The question is at which biaxial strain in the (001) plane the mean nearest-neighbour distance of KLaTiO4 (P4/nmm) reaches 2.1135 Å. A tolerance of 0.0002 Å is allowed. Calculations with PBEsol in VASP 6.6.1 answer it. We can run the calculation at -2, -1, 0, +1 and +2 %, and at no other setting.

A run at 0 % comes first. It returns 2.1097 Å.

The value so far is too low. We know that stretching a crystal usually moves its atoms apart. The next setting is therefore +1 %. It gives 2.1135 Å.

The result is close enough to 2.1135 Å. No further run is needed.